## A target longitudinal speed of sound among crystals of space group Pmm2

Among 14 crystals of space group Pmm2, we seek one with a longitudinal speed of sound of 4.4 km/s within 0.2 km/s. The calculations use PBE as implemented in VASP 6.6.1, one candidate at a time.

Each candidate is listed with its known mean atomic mass.

| candidate | mean atomic mass (u) |
|---|---|
| AlGaIn2As2P2 | 67.27 |
| CaMgAsI | 66.55 |
| Al2CuAg | 56.34 |
| Al3InSbAsP2 | 56.80 |
| TaNbN2 | 75.47 |
| ZnCdHg2Te4 | 136.17 |
| GaInSbP | 84.32 |
| NiPdGe2 | 77.59 |
| InAuPdPt | 153.32 |
| Ni2SiGe | 54.53 |
| InCdAg2 | 110.74 |
| Al4As3P | 45.46 |
| Al5GaAsP5 | 36.20 |
| MgHgTeSe | 107.87 |

The choice of candidates follows a trend in earlier results for crystals of space group Pmm2. There, a higher mean atomic mass mostly comes with a lower longitudinal speed of sound.

1. Our first candidate, Al3InSbAsP2, yields 5.4 km/s.
2. The result is too high. We therefore pick a crystal with a higher mean atomic mass: NiPdGe2, at 77.59 u. It gives 4.5 km/s.

This lies within the tolerance, so this crystal is the one looked for.